Calculations with r2SCAN in the unnamed code are used to identify which of 11 point defects in crystals that contain oxygen has a change in volume per atom of 12.0 %, to within 0.4 %. They are done one candidate at a time. Values of the distance to the site's neighbours from earlier calculations are available for all candidates and are listed below.

| candidate | crystal structure | defect | mean distance to neighbours (Å) |
|---|---|---|---|
| Zn3GaInO6 | R3m | Cd-doped, cell of 44 atoms | 2.2568 |
| YScTa2O8 | P2 | Zr-doped, cell of 48 atoms | 2.1531 |
| LiTi2O4 | spinel | 6.25% Cl | 2.4328 |
| Mg3Zn2O5 | I4/mmm | 25% In | 2.3911 |
| CdO | rock salt | As-doped, cell of 32 atoms | 2.5642 |
| TiO2 | Pnma | P-doped, cell of 24 atoms | 2.3952 |
| Sr2RuSnO6 | I4/m | Ga-doped, cell of 40 atoms | 2.0116 |
| BaZrO3 | cubic perovskite | 16.7% P | 2.6060 |
| Sr3Ti2O7 | I4/mmm | In-doped, cell of 48 atoms | 2.0929 |
| NbO | Pm-3m | C-doped, cell of 24 atoms | 2.0768 |
| ZrHfTi2O8 | Cm | V-doped, cell of 36 atoms | 1.9469 |

Since earlier results for point defects in crystals that contain oxygen show that a larger distance to the site's neighbours mostly comes with a larger change in volume per atom, the candidates are chosen with this in mind.

For As-doped CdO, taken first, the result is 4.5 %. The result falls short of the target. The next candidate therefore has a larger distance to the site's neighbours: BaZrO3 with 16.7% P (2.6060 Å), which gives 11.9 %. With this value the target of 12.0 % is met within the tolerance, and this crystal is taken as the one sought.